We look among 12 crystals that contain oxygen for a density of 2.045 g/cm³, within 0.200 g/cm³. The density is computed for a single candidate at a time, using SevenNet-l3i5 in SevenNet. One property is known from the start: the mean atomic mass. The table lists it for every candidate.

| candidate | mean atomic mass (u) |
|---|---|
| Ca3ZnO4 (P4/mmm) | 31.2 |
| Sr2LaTaO6 (Pmm2) | 59.1 |
| Mg2SnO4 (Pbam) | 33.0 |
| HfTi2Pb3O9 (Pmm2) | 69.3 |
| TaNb2CO2 (Cm) | 68.5 |
| SrTi2PbO6 (P-6m2) | 48.7 |
| HfSiGe2O8 (P2) | 40.0 |
| HfSi2GeO8 (Imm2) | 36.3 |
| MgHfO3 (Cm) | 50.2 |
| SrHfTiPbO6 (I-4) | 61.7 |
| HfSi2PbO8 (Cmm2) | 47.5 |
| SiO2 (P4_12_12) | 20.0 |

Among crystals that contain oxygen, a higher mean atomic mass mostly goes with a higher density, according to earlier results. The search uses this to pick the next candidate.

1. The search begins with SrTi2PbO6. The calculation gives 5.772 g/cm³.
2. That is too high. So the next crystal should have a lower mean atomic mass. We pick SiO2, with 20.0 u. It gives 2.158 g/cm³.

This is the crystal the search was looking for.